Among 11 crystals of space group Cmmm, we look for one with a Young's modulus of 171.74 GPa, within 9.00 GPa. Each candidate is calculated in turn with PBEsol in VASP.

Previous calculations supply the following values of volume per atom:

| candidate | volume per atom (Å³) |
|---|---|
| ScAsO4 | 10.6 |
| TiSnO4 | 11.3 |
| W2MoO9 | 15.0 |
| ScAlGa2N4 | 9.6 |
| AuPd3 | 15.1 |
| Li5Mg3 | 19.9 |
| TaSbO4 | 13.4 |
| Mg7ZnSe8 | 20.0 |
| ZrTi2N | 14.7 |
| Pb4TeSe3 | 29.6 |
| RuWO4 | 10.7 |

Earlier results for crystals of space group Cmmm show that those with a larger volume per atom mostly have a lower Young's modulus. This guides the choice among the candidates. The first candidate is Mg7ZnSe8, with a Young's modulus of 106.56 GPa. Too low. The next candidate should have a smaller volume per atom, so we take AuPd3 (15.1 Å³). Its result is 135.25 GPa. The result is below the target. We turn to TaSbO4, whose volume per atom is smaller at 13.4 Å³, and obtain 166.46 GPa. Its value matches the target of 171.74 GPa within the tolerance, so this is the crystal the search looked for.